# Finding a crystal with a target mean nearest-neighbour distance among crystals that contain gallium

We want to find, among 10 crystals that contain gallium, one with a mean nearest-neighbour distance of 2.62 Å (within 0.02 Å). Each candidate is calculated in turn using PET-MAD-S 1.6 in UPET 0.3.1.

Each candidate's mean atomic mass is known beforehand and shown below.

```json
[
  {"candidate": "AlGa3Ir4", "structure": "Im-3m", "mean atomic mass (u)": 125.6},
  {"candidate": "Y5GaN6", "structure": "P3m1", "mean atomic mass (u)": 49.9},
  {"candidate": "AlGaIn2As4", "structure": "P-4m2", "mean atomic mass (u)": 78.3},
  {"candidate": "Ga6SbAs3N2", "structure": "Cm", "mean atomic mass (u)": 66.1},
  {"candidate": "ScAlGaN3", "structure": "Imm2", "mean atomic mass (u)": 30.6},
  {"candidate": "Ga2BiAs", "structure": "P-4m2", "mean atomic mass (u)": 105.8},
  {"candidate": "Al3Ga2Sb5", "structure": "I-4m2", "mean atomic mass (u)": 82.9},
  {"candidate": "GaAuO2", "structure": "P6_3/mmc", "mean atomic mass (u)": 74.7},
  {"candidate": "GaCuSe2", "structure": "Pmn2_1", "mean atomic mass (u)": 72.8},
  {"candidate": "AlGaRh2", "structure": "R-3m", "mean atomic mass (u)": 75.6}
]
```

In crystals that contain gallium, the mean atomic mass and mean nearest-neighbour distance have tended to move together in earlier results: a higher mean atomic mass mostly means a larger mean nearest-neighbour distance. That guides the search.

For the first calculation I took Ga2BiAs. The result is 2.57 Å.

That is too low, so the next candidate should have a higher mean atomic mass: AlGa3Ir4, with 125.6 u. It gives 2.61 Å.

So this is the one, and the search ends after two runs.